I tried to identify which of 14 crystals that contain platinum has a maximum zone-centre phonon frequency without LO shift matching 182.50 cm⁻¹ within 20.00 cm⁻¹. For this I ran optB88-vdW calculations in CP2K, one candidate at a time. I started from earlier calculations of the mean nearest-neighbour distance, which I collected for all candidates in this table:

| candidate | structure | mean nearest-neighbour distance (Å) |
|---|---|---|
| TiAlPt2 | P4/mmm | 2.6865 |
| PtSe2 | CdI2 type | 2.5556 |
| Al2NiPt | P4/mmm | 2.5634 |
| ZnPt | P4/mmm | 2.7054 |
| Pt2BrN | P-4m2 | 2.2045 |
| CoPtO2 | R-3m | 1.9403 |
| YPtSb | half-Heusler | 2.8779 |
| PdPtSi2 | P2_1/m | 2.4508 |
| Li2AlPt | F-43m | 2.6242 |
| PtSnS4 | P-3m1 | 2.5218 |
| PtSnS4 | C2/m | 2.4555 |
| AlCuAgPt | Pmmm | 2.6719 |
| HfPtSe2S2 | Pm | 2.5004 |
| HfPtS4 | P2/m | 2.4697 |

Among crystals that contain platinum, a larger mean nearest-neighbour distance mostly goes with a lower maximum zone-centre phonon frequency without LO shift, according to earlier results. This helped me decide which candidate to try.

The search started with AlCuAgPt, whose maximum zone-centre phonon frequency without LO shift turned out to be 223.92 cm⁻¹. Because the result was too high, I looked for a larger mean nearest-neighbour distance and chose ZnPt at 2.7054 Å. I got 192.46 cm⁻¹. I took this crystal as the answer, having made two runs.